# Screening formation energies of crystals of space group Pm

This entry looks for a formation energy of −0.486 eV/atom, to within 0.040 eV/atom, among 13 crystals of space group Pm, calculating one candidate at a time with PBEsol in Quantum ESPRESSO. Previous calculations give these volumes per atom for the candidates.

```
candidate,volume per atom (Å³)
HfTiV2Si4,14.3
Ba2Sc4ZrHfO12,12.5
NiPd2PtSi4,14.0
Ti4NbRuC3N3,9.9
Ga2InBP4,18.9
Al3In5Sb6P2,29.9
Ni3RuSi3Ge,12.5
Hg4TeSe2S,29.4
AlCd2Ni,17.1
CoNi2AuGe4,14.1
TiNiIr2Si4,13.7
Al2GaB5N8,7.7
Ga2In2SbAs2P,26.1
```

Previous data on crystals of space group Pm link a larger volume per atom to a higher formation energy in most cases, and that steers which candidate comes next.

The search starts with Ga2In2SbAs2P, whose formation energy comes out at −0.175 eV/atom.

With the value too high, Ga2InBP4 comes next for its smaller volume per atom of 18.9 Å³, and it gives −0.166 eV/atom.

Against expectation, Ga2InBP4 lands further from the target. Clearly volume per atom is not the only factor, and the search continues. With the value too high, AlCd2Ni comes next for its smaller volume per atom of 17.1 Å³, and it gives −0.068 eV/atom.

AlCd2Ni moves the value away from the target, contrary to the rule of thumb. The volume per atom alone does not decide the outcome, so the search continues. With the value too high, TiNiIr2Si4 comes next for its smaller volume per atom of 13.7 Å³, and it gives −0.462 eV/atom.

TiNiIr2Si4 meets the target with −0.462 eV/atom, after four runs.